**Selecting one of the crystals that contain mercury by its maximum zone-centre phonon frequency without LO shift**

Stillinger-Weber calculations in LAMMPS are run on 15 crystals that contain mercury, one at a time, until one shows a maximum zone-centre phonon frequency without LO shift of 350 cm⁻¹ within 9 cm⁻¹.

From earlier calculations, the candidates have the following bulk moduli:

| candidate | structure | bulk modulus (GPa) |
|---|---|---|
| Cd3HgTe2Se2 | Pmm2 | 47.13 |
| Cd4HgS5 | Cm | 62.47 |
| Hg5SeS4 | Imm2 | 64.83 |
| ZnHg6Te6Se | R3m | 46.20 |
| Hg5TeSe2S2 | Imm2 | 54.09 |
| CdHg2Te3 | C222 | 42.41 |
| Cd6HgTe6Se | Cm | 43.98 |
| Cd7HgTe2Se6 | Amm2 | 49.94 |
| Hg3TeSeS | P3m1 | 50.69 |
| Hg4Te2SeS | Pmm2 | 48.63 |
| Hg5TeSe3S | Imm2 | 51.31 |
| ZnCdHg4Te6 | Cm | 44.15 |
| Hg4TeSe2S | P-42m | 52.45 |
| Zn2CdHgS4 | Cm | 82.69 |
| Zn3Hg2SeS4 | Imm2 | 74.40 |

The choice follows a trend from earlier results for crystals that contain mercury: where the bulk modulus is higher, the maximum zone-centre phonon frequency without LO shift is mostly higher as well.

For Cd6HgTe6Se, the first candidate, the calculated maximum zone-centre phonon frequency without LO shift is 231 cm⁻¹. This is too low, so the next candidate has a higher bulk modulus: Hg5SeS4, at 64.83 GPa. It gives 346 cm⁻¹. This crystal is the match, and the search concludes.